The question is at which pressure the mean nearest-neighbour distance of K2CuBiBr6 (Fm-3m) reaches 2.8866 Å, within 0.0060 Å. I answered it with PET-MAD-S 1.6 calculations in UPET 0.3.1. We can only run the calculations at 0, 1, 2 and 4 GPa.

I started at 4 GPa, which gives 2.7762 Å. The value so far is too low. Since pressure usually brings the atoms closer together, the next run was 1 GPa, which gave 2.8544 Å. The linear estimate from the last two runs is about -0.2 GPa. The closest setting available is 0 GPa, giving 2.8895 Å. This meets the target of 2.8866 Å within the tolerance, and the search stops after three runs.